The aim is to find the pressure at which Y3CF5 (P-62m) attains a band gap of 2.46 eV, to within 0.02 eV. Calculations with GLLB-SC in GPAW provide the answer. A prior relaxation with r2SCAN supplies the crystal structures for these calculations. Runs are available at 0, 2, 4 and 6 GPa and at no other settings.

A first run at 0 GPa returns 2.73 eV.

With the first run at the edge of the range and its value too high, every remaining candidate lies on one side. The search turns to 4 GPa and obtains 2.47 eV.

This meets the target of 2.46 eV within the tolerance, so no further runs are needed.